The question addressed here is at which pressure the density of Au2SnPbO4 (P-3m1) equals 10.0 g/cm³ to within 0.1 g/cm³. Calculations with MACE-MPA-0 in MACE are used to answer it. The available runs are restricted to the settings 0, 2.5, 5 and 10 GPa.

The first run, at 0 GPa, gives 9.5 g/cm³.

As the current value is too low and pressure raises the density, the search moves to 5 GPa. The result there is 10.1 g/cm³.

With this result the target of 10.0 g/cm³ is met within the tolerance, and the search ends.